Finding the strain along [0001] under uniaxial stress that gives Mo2TeS3 (P3m1) a chosen band gap

The question here is at which strain along [0001] under uniaxial stress the band gap of Mo2TeS3 (P3m1) reaches 0.27 eV, within 0.01 eV. We answer it with calculations using PBE+D3(BJ) in VASP 6.6.1. Results can be looked up for the settings -1.5, -0.75, 0, +0.75 and +1.5 %, but not for any intermediate setting.

At 0 %, the first run gives 0.31 eV.

The result is above the target. A single run does not tell us the direction, so a second one follows at +1.5 %, giving 0.39 eV.

A straight line through the last two runs reaches the target at about −0.75 %. The nearest setting available is −0.75 %, which gives 0.26 eV.

That is close enough to the target of 0.27 eV, and the search ends after three runs.